Matching a target formation energy within crystals that contain gallium

This section searches 10 crystals that contain gallium for a formation energy of −0.5250 eV/atom, with a tolerance of 0.0100 eV/atom. The formation energy is calculated for each candidate in turn, with rSCAN in VASP 6.6.1. The table below lists the mean nearest-neighbour distance of every candidate, taken from earlier calculations.

| candidate | structure | mean nearest-neighbour distance (Å) |
|---|---|---|
| AlGaInSb3 | P3m1 | 2.70 |
| GaIn3P4 | P-43m | 2.45 |
| GaPt2 | P-62m | 2.63 |
| AlGaInAs3 | P3m1 | 2.49 |
| AlGaBiP | Pmm2 | 2.50 |
| GaHgSbSe | R3m | 2.56 |
| GaAs | zinc blende | 2.45 |
| ScGaIn2N4 | Pm | 2.04 |
| AlGaInP3 | P3m1 | 2.39 |
| GaHgSbTe | R3m | 2.69 |

Earlier results for crystals that contain gallium show that those with a larger mean nearest-neighbour distance mostly have a higher formation energy. This guides the choice of the next candidate.

1. For the first candidate, GaHgSbTe, the result is −0.2105 eV/atom.
2. The result is above the target. The next candidate, AlGaInP3, has a smaller mean nearest-neighbour distance of 2.39 Å and gives −0.5205 eV/atom.

This is the crystal the search was looking for, found after two runs.